## Search for the share of Hf replaced by Ti that gives ZrHf3O8 (P-42m) the wanted mean nearest-neighbour distance

For ZrHf3O8 (P-42m), the share of Hf replaced by Ti was sought at which the calculated mean nearest-neighbour distance equals 1.9055 Å within 0.0050 Å. All runs used PBEsol in Quantum ESPRESSO 7.5. Runs are restricted to 0, 33.3, 66.7 and 100 %.

The first run, at 0 %, gives 2.0670 Å. At the outermost setting the value already exceeded the target, which leaves settings on one side only. Of these, 66.7 % is run next, with a result of 1.9154 Å. The last step went in the right direction but not far enough, so the next run is at 100 %, which gives 1.9031 Å. That is close enough to 1.9055 Å, and the search concludes after three runs.